My aim is a crystal among 12 crystals that contain titanium with a formation energy of -2.3231 eV/atom, give or take 0.0900 eV/atom. I run PBE calculations in CP2K for one candidate after another. I start from earlier calculations, which give the mean nearest-neighbour distance for every candidate:

\begin{tabular}{lrr}
\hline
candidate & structure & mean nearest-neighbour distance (Å) \\
\hline
Ti2V2WMo & C2/m & 2.6992 \\
TiTaN2 & P-6 & 2.0598 \\
TiTa3C4 & C2/m & 2.1975 \\
CaTiN2 & P-6m2 & 2.1985 \\
Ba2TiPbO6 & P4/mmm & 2.2146 \\
Ti3NbGe4 & Pmmm & 2.6412 \\
TiNbW2O8 & Pmmm & 1.9931 \\
HfTiS4 & I-4m2 & 2.4450 \\
CaTiO3 & cubic perovskite & 2.1044 \\
Hf2TiSi3 & P-3m1 & 2.6131 \\
Hf2TiNb2N5 & I4mm & 2.1816 \\
Hf5Ti5Nb2 & Pm & 2.8664 \\
\hline
\end{tabular}

For crystals that contain titanium, the formation energy is mostly higher where the mean nearest-neighbour distance is larger, according to earlier results. This guided my choice. Starting with Ti3NbGe4, I get -0.4170 eV/atom for the formation energy. Above target, so the next candidate is TiTaN2, with a smaller mean nearest-neighbour distance of 2.0598 Å. It gives -1.4135 eV/atom. Since the result is too high, I moved to TiNbW2O8, whose mean nearest-neighbour distance is smaller at 1.9931 Å. The result is -2.2714 eV/atom. This crystal is the one that matches the target of -2.3231 eV/atom, so the search is complete.